For Ga3B3P2N4 (P3m1), the pressure was sought at which the change in volume per atom equals -3.2 %, within 0.3 %. The answer was obtained from rev-vdW-DF2 calculations in VASP 6.6.1. No runs can be made at settings other than 1.5, 3, 4.5 and 6 GPa.

The search was started at 4.5 GPa, where -7.8 % was obtained. Too low a value was obtained, and one run does not show which way to go. A second run at 6 GPa gave -9.5 %. A straight line through the last two runs reaches the target at about 0.4 GPa. The nearest available setting, 1.5 GPa, was run next and gave -3.4 %. The tolerance is met by this value, so the search was concluded.